Steering GeO2 (rutile) towards a target lattice parameter c through the share of Ge replaced by Pb

Calculations with r2SCAN+rVV10, run in the unnamed plane-wave code, are used to find the share of Ge replaced by Pb that brings the lattice parameter c of GeO2 (rutile) to 3.01 Å, allowing 0.01 Å either way. The choice is limited, as the calculations can be carried out only at 0, 6.25, 12.5 and 25 %.

At 6.25 %, the starting point, the result is 2.90 Å. Too low, then. Since one result says nothing about the direction of change, a further run follows at 0 %, producing 2.87 Å. Drawing a straight line through the two most recent results puts the target near 29.2 %. We run at 25 %, the closest setting on offer, and get 3.01 Å. That lies within the tolerance, and no further runs are needed.